Screening crystals of space group P2_1 for a given band gap

The aim is to find, among 14 crystals of space group P2_1, one with a band gap of 0.85 eV, within 0.20 eV. Candidates are calculated one after the other with PW91 in VASP. The geometries had been relaxed with PBEsol before the present calculations.

The following table gives the mean atomic mass of each candidate, known before the search.

| candidate | mean atomic mass (u) |
|---|---|
| ZrSiO4 | 31 |
| CoPdSi2 | 55 |
| SiGeN2O | 29 |
| Pt2TeSeS2 | 110 |
| ZnBeHg2 | 119 |
| AlNO4 | 17 |
| HfTiO4 | 48 |
| CoNiSiGe | 55 |
| HfSiO4 | 45 |
| ZrTiO4 | 34 |
| HfSi2GeO8 | 36 |
| NiRuSi2 | 54 |
| ZrNbO4 | 41 |
| Pd2TeSeS2 | 81 |

The search is guided by earlier results for crystals of space group P2_1, in which a higher mean atomic mass mostly came with a smaller band gap.

The search starts with HfSi2GeO8, which gives 4.76 eV. The value is too high. The candidate Pd2TeSeS2 has a higher mean atomic mass, 81 u, and its result is 0.72 eV. With this result inside the tolerance, the crystal is identified and the search is complete after two runs.